The aim is to find, among 16 crystals that contain zirconium, one with a formation energy of -1.424 eV/atom, within 0.100 eV/atom. Candidates are calculated one after another with PBE in SIESTA 5.4.2. The candidates and their known mean atomic masses are as follows.

\begin{tabular}{lrr}
\hline
candidate & structure & mean atomic mass (u) \\
\hline
ZrWAs2O2 & Cm & 76.2 \\
Zr3Hf2SiCN3 & Imm2 & 71.3 \\
ZrHfNi2Si4 & Pm & 62.4 \\
ZrHfNbN3 & P3m1 & 67.4 \\
LuZrSb & I4/mmm & 129.3 \\
ZrV2N3 & C2/m & 39.2 \\
Zr2Ti2VN5 & R-3m & 39.9 \\
CaZr2PbO6 & Amm2 & 52.6 \\
Zr11VO24 & Pmm2 & 40.0 \\
ZrTi3O8 & Cmmm & 30.2 \\
NaLaZr2O6 & I-42m & 44.0 \\
ZrGe2O6 & C222 & 36.9 \\
ZrTiN2 & R-3m & 41.8 \\
BaSrZr2O6 & Cmmm & 50.3 \\
ZrW2 & cubic Laves & 153.0 \\
ZrHfRu3N5 & Imm2 & 64.3 \\
\hline
\end{tabular}

In crystals that contain zirconium, as earlier results show, the formation energy mostly rises with the mean atomic mass: a higher mean atomic mass goes with a higher formation energy. This guides the search.

For a start, LuZrSb is taken. Its formation energy is -0.717 eV/atom.

The result is above the target. A crystal with a lower mean atomic mass is next, Zr3Hf2SiCN3 at 71.3 u, and it gives -1.328 eV/atom.

This crystal is the one that was looked for, and the search ends after two runs.